Finding a crystal with a required effective electron mass among crystals that contain selenium

This section shows how to search a set of 12 crystals that contain selenium for an effective electron mass of 0.34 mₑ, within 0.02 mₑ. The effective electron mass of each candidate is calculated in turn with r2SCAN+rVV10 in VASP. The geometry of each crystal was fixed in advance by a relaxation with r2SCAN+D3(BJ). We start from earlier calculations, which provide the minimum direct gap of each candidate. The following table summarizes them.

| candidate | structure | minimum direct gap (eV) |
|---|---|---|
| In8Se5S3 | Cm | 1.00 |
| ZrSnSeS3 | P3m1 | 1.59 |
| HfPtSe4 | P2/m | 0.75 |
| Ga2In4TeSe5 | Cm | 0.70 |
| In4Se3S | Pm | 0.88 |
| ZrPtSe2S2 | Pm | 0.89 |
| GaInSeS | R3m | 1.27 |
| WMo3Se2S6 | Pmm2 | 1.40 |
| AgSbP2Se6 | C2 | 1.37 |
| Hf2Se3S | Pm | 1.06 |
| ZrHf3Se3S5 | Pm | 1.11 |
| WSe3 | P4/ncc | 0.58 |

For crystals that contain selenium, earlier results suggest a simple rule: where the minimum direct gap is larger, the effective electron mass is mostly larger as well. We let this rule guide the search.

1. We begin with AgSbP2Se6. Its effective electron mass comes out as 0.64 mₑ.
2. The result lies above the target. We therefore turn to ZrPtSe2S2, which has a smaller minimum direct gap of 0.89 eV, and obtain 0.39 mₑ.
3. From a straight line through the last two results we estimate a minimum direct gap of about 0.79 eV. The best match among the remaining crystals is HfPtSe4 (0.75 eV), for which we find 0.33 mₑ.

With this result we have found the crystal we were looking for, and no further candidates need to be examined.